To find which of 12 crystals that contain tin has an effective electron mass of 0.57 mₑ within 0.02 mₑ, I calculated the effective electron mass for one candidate at a time with rSCAN in VASP 6.6.1.

Previous calculations have already provided the band gap of all candidates, as shown here:

```
candidate              band gap (eV)
Si3Ge5Sn2 (I-4m2)              0.317
Ti4PdPt3Si2Sn2 (Cmm2)          0.902
Si4GeSn (I-4m2)                0.430
SiSn (zinc blende)             0.746
SnSiO4 (P2_1)                  3.801
GeSnSeS3 (P1)                  2.307
CdSnP2 (P-4m2)                 0.299
Si2GeSnO8 (Pmmm)               3.212
ZrSnO3 (P4mm)                  1.565
ZrSnPb2O6 (P4mm)               2.769
ZrSnO4 (Pnc2)                  3.791
CaSnB2O6 (R-3)                 4.732
```

Looking at earlier results for crystals that contain tin, the ones with a larger band gap mostly show a larger effective electron mass, so the band gap serves as a guide in the choice.

The calculation for SiSn, the first candidate, gives 0.14 mₑ. That is too low, so the next candidate should have a larger band gap: GeSnSeS3, with 2.307 eV. It gives 0.38 mₑ. Fitting a straight line to the last two results gives a band gap of about 3.543 eV. The remaining candidate closest to that is ZrSnO4 (3.791 eV), and it comes out at 0.58 mₑ. So this crystal is the one, found after three runs.